The aim was to find the biaxial strain in the (0001) plane at which the volume per atom of HfSnTe2S2 (P3m1) came to 25.99 Å³, within 0.03 Å³. The runs used PBE+D3(BJ) in VASP. Only a fixed set of settings was available for the simulations: -1, -0.5, 0, +0.5 and +1 %.

The first run, at 0 %, gave 26.33 Å³.

The value so far was too high. Since stretching a crystal usually gives it more volume, the next run used -1 %, which gave 25.99 Å³. That settled it. The result lay within the tolerance, and two runs had been enough.